Tuning the minimum direct gap of K2PtSeS (Pmmm) by biaxial strain in the (001) plane

For K2PtSeS (Pmmm), the biaxial strain in the (001) plane is varied until the minimum direct gap is within 0.003 eV of 1.769 eV. The runs use RPBE in Quantum ESPRESSO 7.5. The calculations use geometries relaxed earlier with LDA. No runs can be made at settings other than -2.4, -1.6, -0.8 and 0 %.

A first run at 0 % yields 1.776 eV. The first run used the setting at one end of the range. Its value was too high. Only settings on one side are left, so -1.6 % is next. It gives 1.715 eV.

Since the results at -1.6 % and 0 % bracket the target, -0.8 % is chosen next and gives 1.768 eV. This run is within the tolerance. No further settings are tried.

Runs described in this section are collected below in the order they were carried out.

| strain (%) | minimum direct gap (eV) |
|---|---|
| 0 | 1.776 |
| -1.6 | 1.715 |
| -0.8 | 1.768 |